Goal: find the biaxial strain in its plane at which the minimum direct gap of WSeS (single layer) equals 2.88 eV to within 0.03 eV. Method: PBE0@PBE calculations in GPAW. Before these calculations, the structures had been relaxed with PBEsol, which is a different method. Runs can be done at -1.6, -0.8, 0, +0.8 and +1.6 %, and at no other setting.

Starting at 0 %, the calculation gives 3.01 eV. The value is above the target. With only one run we cannot tell which way to move, so we try +1.6 %. The result is 2.75 eV.

A straight line through the last two runs reaches the target at about +0.80 %. The nearest available setting is +0.8 %, and it gives 2.88 eV. This lies within the tolerance around the target, and the search is complete after three runs.